**A survey of films with (001) faces for a target electron affinity**

Which of 14 films with (001) faces attains an electron affinity of 3.930 eV, within a tolerance of 0.100 eV? Candidates are calculated in turn, at the PW91 level in GPAW. The calculations start from structures that had been relaxed with PBE. Earlier calculations give the band gap of each candidate, as listed in the table below.

```
candidate       crystal structure    film  band gap (eV)
MgHf2O5(001)                 Cmcm  10.5 Å          3.561
Co2SbAsS2(001)               P2_1  11.5 Å          0.240
NbInO4(001)                  P2/c  10.4 Å          2.378
SnO2(001)                    Pbcn  10.6 Å          0.500
Ga2Ge2O7(001)                C2/c  13.9 Å          2.696
Sc2AlN3(001)               I4/mmm  13.1 Å          0.193
WSBr(001)                   F-43m  15.1 Å          0.616
ZnF2(001)                  rutile   7.9 Å          3.520
BaWO4(001)                 I4_1/a  12.9 Å          4.463
MgO(001)                rock salt   4.3 Å          3.317
Ag2CO3(001)                P2_1/m   5.0 Å          1.478
HfO2(001)                  rutile   8.1 Å          3.155
NaLuO2(001)              I4_1/amd  10.1 Å          2.775
SiO2(001)                P4_12_12   8.8 Å          3.981
```

Earlier results for films with (001) faces show that those with a larger band gap mostly have a smaller electron affinity, and this guides the choice of candidate. The calculation for WSBr(001), the first candidate, yields 4.057 eV. The next candidate, Ag2CO3(001), has a larger band gap, namely 1.478 eV, since the last result was too high. Its value is 4.334 eV. Contrary to the rule of thumb, Ag2CO3(001) has moved away from the target, and so the band gap cannot be the only factor. We carry on with the remaining candidates. As the result exceeds the target, the next candidate should have a larger band gap. Ga2Ge2O7(001), with 2.696 eV, yields 4.720 eV. With Ga2Ge2O7(001), the value has moved in the wrong direction, so factors other than the band gap must play a part. The search goes on. Being too high, the result points towards a larger band gap. The choice falls on ZnF2(001) (3.520 eV), which gives 4.236 eV. A linear estimate places the target at a band gap of about 4.041 eV, and the remaining candidate nearest to it is SiO2(001), whose band gap is 3.981 eV. Its result is 3.918 eV. SiO2(001) meets the target with 3.918 eV, after five runs.